At which biaxial strain in the (0001) plane does the volume per atom of CoNi5O6 (P-3m1) come to 8.92 Å³, within 0.01 Å³? Calculations with PBEsol, carried out in VASP 6.6.1, are used to answer this. A run may be performed at each of the settings -1.2, 0, +1.2 and +2.4 %, but at no other setting.

Starting at +1.2 %, the calculation gives 8.85 Å³. With the value too low, the choice of the next setting follows from physics: stretching a crystal usually gives it more volume. The run at +2.4 % gives 8.92 Å³. The result agrees with the target of 8.92 Å³ within the tolerance, so the search is complete after two runs.